## Candidates for a target density among crystals of space group P4/mmm that contain molybdenum

Target: a density of 7.42 g/cm³, within 0.30 g/cm³, among 12 crystals of space group P4/mmm that contain molybdenum. Each candidate is calculated separately with PBEsol in the unnamed code.

Candidates and their known mean atomic mass:

```
candidate,mean atomic mass (u)
Al5CuWMo,59.78
W5Mo3,150.88
Al2RhMo,63.21
TiTa4Mo5,125.14
AgMo3,98.93
NbWMo2,117.16
Ti3Ru2Mo,73.62
Ru2WMo,120.48
PtWMo2,142.71
NbCu6Mo,71.27
Pt2WMo,167.49
Nb4WMo5,103.52
```

Earlier results for crystals of space group P4/mmm that contain molybdenum show that those with a higher mean atomic mass mostly have a higher density. This guides the choice of candidates.

NbWMo2 is taken first. Result: 12.26 g/cm³. This is too high, so a crystal with a lower mean atomic mass is next: NbCu6Mo, with a mean atomic mass of 71.27 u. It gives 9.34 g/cm³. The result is too high. Al5CuWMo, with a lower mean atomic mass of 59.78 u, follows and gives 6.89 g/cm³. By a linear estimate, the target corresponds to a mean atomic mass of roughly 62.27 u. Of those left, Al2RhMo, at 63.21 u, is the closest and yields 7.49 g/cm³. This meets the target within the tolerance, and the search among the crystals ends here.